Tuning the mean nearest-neighbour distance of Ta2WMo2 (I4mm) by biaxial strain in the (001) plane

The aim is to find the biaxial strain in the (001) plane at which the mean nearest-neighbour distance of Ta2WMo2 (I4mm) reaches 2.7338 Å, within 0.0020 Å. This is determined by a series of PBEsol calculations in VASP 6.6.1. Calculations are available only at the following settings: -1.5, -0.75, 0, +0.75 and +1.5 %.

The initial setting is −1.5 %. This gives 2.7180 Å.

The result up to this point is too low. Given that stretching a crystal usually moves its atoms apart, the setting −0.75 % is examined next. It gives 2.7256 Å.

A linear estimate from the two latest runs gives approximately +0.06 %. The nearest available setting is 0 %, where the result is 2.7342 Å.

The target of 2.7338 Å is thereby met within the tolerance, and the search stops here.

The complete set of runs, arranged in the order in which they were made, is given in the table below.

| strain (%) | mean nearest-neighbour distance (Å) |
|---|---|
| −1.5 | 2.7180 |
| −0.75 | 2.7256 |
| 0 | 2.7342 |